**Selecting crystals that contain aluminium by their formation energy: a worked example**

This search goes through 13 crystals that contain aluminium to find one with a formation energy of −0.3997 eV/atom, within 0.0900 eV/atom. Candidates are calculated one by one with PBE, using Quantum ESPRESSO. The table below lists the mean nearest-neighbour distance for each candidate. These values come from earlier calculations.

```
candidate	mean nearest-neighbour distance (Å)
TiAl (Pmmm)	2.8345
AlN (WC type)	2.0888
MgAl10In (C2/m)	2.8506
Al2PN (R-3m)	2.2372
BaTiAlBO6 (R3)	1.7212
AlIn2Sb2P (I-4m2)	2.6602
Al5GaInAs6P (Cm)	2.4687
LuSc3AlN5 (R3m)	2.2250
Zr2HfAl (Heusler)	3.0044
NbAl3O7 (Cmmm)	1.8954
Nb6AlIn (Pm-3)	2.6370
NbAl2Ni (Heusler)	2.6688
Al3GaAs2P2 (Pmm2)	2.4176
```

The choice is guided by earlier results for crystals that contain aluminium. In these, the crystals with a larger mean nearest-neighbour distance mostly also have a higher formation energy.

1. The first candidate is NbAl2Ni. Its formation energy comes out as −0.1660 eV/atom.
2. The result is above the target. The next choice is a crystal with a smaller mean nearest-neighbour distance: Nb6AlIn, at 2.6370 Å. It gives −0.0835 eV/atom.
3. Against the expected tendency, Nb6AlIn moved the result away from the target. The mean nearest-neighbour distance alone does not determine the outcome. The search goes on. To lower the result, we choose a smaller mean nearest-neighbour distance. The candidate Al5GaInAs6P (2.4687 Å) gives −0.4409 eV/atom.

The result lies within the tolerance around the target, which makes this crystal the answer to the search.